Adjusting pressure to obtain a given volume per atom for AlCuPtRh (F-43m)

Aim: the pressure that brings the volume per atom of AlCuPtRh (F-43m) to 13.502 Å³, within 0.030 Å³. Method: PBEsol in VASP. I can run the calculations only at the following settings: 0, 3, 6 and 9 GPa.

The first run, at 0 GPa, gives 13.691 Å³. So far the value is too high. It is known that pressure lowers the volume per atom. I therefore choose 6 GPa as the next setting and obtain 13.325 Å³. From a straight line through the last two results, I expect the target near 3.1 GPa. At 3 GPa, the nearest setting I can use, the result is 13.501 Å³. This is within the tolerance, so I stop here.